Mean nearest-neighbour distance of HfPt2TeSe5 (Cm) as a function of share of Se replaced by S

The task is to locate the share of Se replaced by S for which the mean nearest-neighbour distance of HfPt2TeSe5 (Cm) equals 2.499 Å, with a tolerance of 0.006 Å. All runs use PBE+D3(BJ) in VASP. Calculations are available only at 0, 40, 60, 80 and 100 %, so the question can be answered only for these settings.

The first run, at 60 %, gives 2.473 Å. This is below the target, and a single run does not show in which direction to move, so a second run is made at 100 %. It gives 2.438 Å. Drawing a straight line through the two most recent results puts the target near 30 %. The closest setting that can be used, 40 %, yields 2.495 Å. In total three runs were needed, as this result falls within the tolerance.